The question here is which share of Si replaced by Sn gives SiC (zinc blende) a Poisson's ratio of 0.1694, within 0.0030, and we settled it with PBEsol calculations in VASP. The available runs are restricted to 0, 25, 50, 75 and 100 %, and intermediate settings were not computed.

The first run, at 75 %, gives 0.2285.

Since the value is too high and one run cannot tell which way to go, we checked 50 % as well and found 0.2163.

Since the value moved toward the target without reaching it, we went on to 25 %, which yields 0.1993.

That step went the right way but not far enough, so we moved further to 0 %, which gives 0.1699.

That is close enough to the target, 0.1694, and the search stops here after four runs.